To find a crystal among 13 crystals of three elements whose maximum zone-centre phonon frequency without LO shift is 1164 cm⁻¹, within 30 cm⁻¹, we run PBEsol calculations in the unnamed code for one candidate at a time. The following table gives the mean nearest-neighbour distance of the candidates, as found in earlier calculations.

```
candidate  structure  mean nearest-neighbour distance (Å)
ThCo2Sn2      P4/nmm                                 2.62
Sc2GaN3         C2/c                                 2.17
Si2GeC          P3m1                                 2.06
YSc4N5          I4/m                                 2.21
HfSiO4         P-6m2                                 1.70
TaW2Mo       Heusler                                 2.75
AlCuSe2        I-42d                                 2.40
V2ZnO6            C2                                 1.73
Ti2NbGe6        C222                                 2.65
TaNb4Mo5      P4/mmm                                 2.77
GaAgO2          R-3m                                 2.02
Ce2ZrS6        P-3m1                                 2.70
Zr3C2N         P-3m1                                 2.30
```

Earlier results for crystals of three elements show that those with a larger mean nearest-neighbour distance mostly have a lower maximum zone-centre phonon frequency without LO shift. This guides the choice of the next candidate. The first candidate is TaNb4Mo5, and its maximum zone-centre phonon frequency without LO shift comes out as 260 cm⁻¹. The value lies below the target, so the next candidate should have a smaller mean nearest-neighbour distance. We choose HfSiO4 (1.70 Å) and obtain 1169 cm⁻¹. That settles the search: this crystal is the one that was looked for.